This entry records the search for the share of Sn replaced by Pb at which the density of Si3Ge8Sn3 (Cm) reaches 5.8 g/cm³, within 0.1 g/cm³. Each run is a PBE calculation performed in GPAW. Calculations are available only at the following settings: 0, 33.3, 66.7 and 100 %.

At 66.7 %, the initial calculation yields 5.4 g/cm³. The value is too low, and one run alone does not indicate how the setting should change. A second calculation at 100 % yields 5.8 g/cm³. This value meets the target of 5.8 g/cm³ within the tolerance, which concludes the search.